## The Debye temperature of crystals that contain aluminium: finding a match to a target

The target is a Debye temperature of 375.88 K, within 20.00 K, among 16 crystals that contain aluminium. Each candidate is calculated separately with PBEsol in VASP. The volume per atom of the candidates, taken from earlier calculations, is listed below.

```
candidate    structure  volume per atom (Å³)
ScAlN2             R3m                12.354
Al3InN4             Pm                11.611
TiAlIrW          F-43m                14.546
Al2Ga2PN3           Pm                12.940
BaZrAl2O6       P2_1/c                13.590
Al2GaIn3Sb6       P31m                31.733
Lu2NbAlO7           Cm                14.079
AlGaSbP           Pmm2                24.336
Al2Ga3Sb4As         Cm                27.596
Al4InSb4P          I-4                28.089
AlGaIn2As4       P-42m                25.365
AlRu             P2_13                13.715
Al3Cu5            Cmmm                12.425
LiAl2Rh        Heusler                13.379
Al2InSb3          P3m1                31.016
AlGa2As2P        I-4m2                21.866
```

In earlier results for crystals that contain aluminium, volume per atom and Debye temperature mostly move in opposite directions, a larger volume per atom coming with lower values of Debye temperature. The next candidate is chosen accordingly.

First comes Al3InN4, which gives 676.73 K. This is more than the target, which points toward a larger volume per atom. Al2Ga3Sb4As, with 27.596 Å³, gives 277.78 K. A straight line through the last two results puts the target at a volume per atom of about 23.665 Å³. Of the crystals left, AlGaSbP comes nearest (24.336 Å³), and it gives 337.48 K. Through the last two results, a straight line meets the target near a volume per atom of 22.239 Å³. AlGa2As2P, with 21.866 Å³, is closest of those left and gives 376.80 K. This is the crystal that was looked for, and the search ends.